### The substitution energy of point defects in crystals that contain palladium and the choice of one crystal to match a target

Using PBE in Quantum ESPRESSO 7.5, we calculated the substitution energy of one candidate at a time, looking among 11 point defects in crystals that contain palladium for a value of 1.3 eV within 0.1 eV.

Before the search, we gathered the change in volume per atom of each candidate from earlier calculations:

| candidate | crystal structure | defect | change in volume (%) |
|---|---|---|---|
| CaPd2Ge2 | I4/mmm | Sn-doped, cell of 25 atoms | 2.483 |
| PdPtSi2 | P4mm | Ge-doped, cell of 32 atoms | 0.706 |
| TiPdGe | P-62m | Si-doped, cell of 27 atoms | -0.515 |
| PdSe2 | Pa-3 | P-doped, cell of 24 atoms | -1.346 |
| PdPtSi | half-Heusler | As-doped, cell of 24 atoms | 1.393 |
| PdIr2 | I4/mmm | Ag-doped, cell of 27 atoms | 0.633 |
| Pd | fcc | Zn-doped, cell of 27 atoms | -0.348 |
| SrPd2Ge2 | I4/mmm | La-doped, cell of 25 atoms | -0.627 |
| Li2PdP2O7 | Imma | F-doped, cell of 24 atoms | 3.868 |
| PdS | P4_2/m | Se-doped, cell of 32 atoms | 0.917 |
| PdPb2 | I4/mcm | Zn-doped, cell of 24 atoms | 1.271 |

The choice was guided by earlier results for point defects in crystals that contain palladium: among them, a larger change in volume per atom mostly came with a higher substitution energy.

For the first candidate, La-doped SrPd2Ge2, the calculation gave -0.6 eV. Since the value was below the target, the search moved to a larger change in volume per atom with Sn-doped CaPd2Ge2, at 2.483 %, which gave 0.2 eV. The last value fell short of the target, so F-doped Li2PdP2O7, with its larger change in volume per atom of 3.868 %, was calculated next, giving 1.3 eV. This crystal fell within the tolerance, so the search was complete after three runs.